**Finding the biaxial strain in the (0001) plane that gives InN (wurtzite) the volume per atom we want**

At which biaxial strain in the (0001) plane does InN (wurtzite) reach a volume per atom of 16.05 Å³, within 0.02 Å³? I worked this out with r2SCAN calculations in VASP 6.6.1. Keep in mind that the calculations can only be done at 0, +0.75, +1.5 and +2.25 %.

The run at +1.5 % came first, with 15.92 Å³.

With the current value too low, and given that stretching a crystal usually gives it more volume, the sensible next step was +2.25 %. It produced 16.05 Å³.

With that, the target of 16.05 Å³ is met within the tolerance, and the search is done.